The aim is to find the biaxial strain in the (001) plane that brings the volume per atom of CoPt5Si2Ge (Pm) to 14.77 Å³, within 0.02 Å³. This is done by a sequence of calculations with MACE-MPA-0 in MACE. The settings open to calculation are restricted to -1, 0, +1 and +2 %.

The first run, at 0 %, gives 14.54 Å³. The value obtained so far is too low. Since stretching a crystal usually gives it more volume, the next run is made at +1 %, which gives 14.66 Å³.

If the last two runs are joined by a straight line, the target is reached at about +1.9 %. The nearest setting that can be used is +2 %, where the value is 14.77 Å³. Since this falls within the tolerance, the search is complete, three runs having been made.

The following table records all of the runs described above, in chronological order.

```
strain (%)  volume per atom (Å³)
0                          14.54
1                          14.66
2                          14.77
```